For C (diamond), the ionisation energy should reach 3.920 eV, within 0.020 eV. The task is to find the thickness of a hydrogen-capped film with (111) faces at which this happens. Each run is an optB88-vdW calculation in Quantum ESPRESSO 7.5. A relaxation with r2SCAN was done first. The calculations here use the resulting structures. The calculations can only be done at 4.1, 6.2, 8.2 and 10.3 Å.

The first run, at 6.2 Å, gives 4.144 eV. So far the value is too high. A single run cannot show the direction. The next run is at 10.3 Å. It gives 3.920 eV. This result is within the tolerance of the target. The search ends here.